The aim here is to find the biaxial strain in the (001) plane at which BaCaTi2O6 (P4/mmm) has a minimum optical phonon frequency of 93 cm⁻¹, to within 1 cm⁻¹. The runs were done with rigid-ion Morse in LAMMPS. Bear in mind that we can only look at 0, +0.5, +1 and +1.5 %, since those are the settings for which runs can be done here.

At 0 %, the starting point, the result is 102 cm⁻¹.

The first run sat at one end of the available settings and its value came out too high. That leaves only the settings on one side, so the next run uses +0.5 %, which gives 98 cm⁻¹.

A straight-line estimate through the last two runs lands at about +1.12 %. Since +1 % is the nearest available setting, that was run next, giving 93 cm⁻¹.

That meets the target within the tolerance, which ends the search after three runs.